We searched for the strain along [1-100] under uniaxial stress that brings the band gap of WMoO4 (P-6m2) to 1.05 eV within 0.01 eV, using HSE06 in VASP. Prior to these runs, each structure was relaxed with PBE+D3(BJ). Runs are available only at -1, -0.5, 0, +0.5 and +1 %.

At 0 %, the starting value is 0.97 eV. Since the value is too low and one run leaves the direction open, we test +1 % and get 0.89 eV. From a straight line through the last two runs, the estimate is -1.00 %. The run at -1 %, nearest to it, gives 1.05 eV. This lies close enough to the target of 1.05 eV, and the search is complete after three runs.